At which pressure does the lattice parameter a of SiC (R3m) reach 3.0680 Å, give or take 0.0020 Å? Calculations with EDIP in LAMMPS can answer that. The possible settings are 0, 2, 4, 6 and 8 GPa. Runs at other values are not an option.

A first calculation at 2 GPa yields 3.0756 Å. With the current value too high, we can use a simple physical fact. Pressure usually shortens the lattice parameters. Following this, the search moves to 4 GPa and obtains 3.0666 Å. With this result inside the tolerance, the search is complete after two runs. To hit 3.0680 Å exactly, interpolation between the runs points to roughly 3.69 GPa.